There are 12 films that contain germanium to choose from. The aim is a work function of 4.279 eV, within 0.040 eV. Candidates are calculated one after the other with PBEsol in the unnamed code.

Earlier calculations give the mean nearest-neighbour distance for every candidate. The following table lists them.

| candidate | crystal structure | film | mean nearest-neighbour distance (Å) |
|---|---|---|---|
| NiPdGe2(100) | Pmn2_1 | 3.5 Å | 2.439 |
| Ti2Si3Ge(100) | C2 | 6.3 Å | 2.537 |
| Mg2Ge(110) | antifluorite | 6.7 Å | 2.729 |
| CoGe(010) | C2/m | 9.3 Å | 2.338 |
| PdPtGe2(100) | Pmn2_1 | 9.1 Å | 2.459 |
| LaPt2SiGe(010) | Pmm2 | 15.1 Å | 2.581 |
| TiVGe4(110) | F222 | 6.4 Å | 2.494 |
| CoIrSiGe(001) | P2_1 | 9.4 Å | 2.350 |
| Hf3Ge2(100) | P4/mbm | 7.1 Å | 2.681 |
| YRh2Ge2(100) | I4/mmm | 8.2 Å | 2.524 |
| BaCuAgGe2(100) | – | 9 Å, Cu at the surface | 2.658 |
| LaCuAuGe2(100) | I-4m2 | 10.7 Å | 2.627 |

Earlier results for films that contain germanium show a pattern. Those with a larger mean nearest-neighbour distance mostly have a smaller work function. This guides the choice of candidates.

1. The starting candidate is CoGe(010). The value obtained is 4.912 eV.
2. The value is too high. A larger mean nearest-neighbour distance is called for, so YRh2Ge2(100) comes next (2.524 Å). The result is 4.272 eV.

With this result the target is met. The search ends here.